The question taken up next concerns MnCoSb4 (P2/m): which share of Sb replaced by Bi gives it a volume per atom of 24.879 Å³, to within 0.200 Å³? It is settled by calculations with PBE in VASP. Calculations are available at 0, 25, 50, 75 and 100 % and at no other settings.

A first calculation is made at 25 % and returns 22.149 Å³. This is too low. Since a single run does not show in which direction to move, a second run is made at 0 %. It gives 21.309 Å³.

The last step went the wrong way, so the next run is placed on the other side, at 50 %. It gives 23.095 Å³. According to a straight line through the two most recent results, the target lies at about 100 %. Since the nearest setting available is 100 %, the next run is made there and gives 24.895 Å³. With this result inside the tolerance, the search stops here, having taken four runs.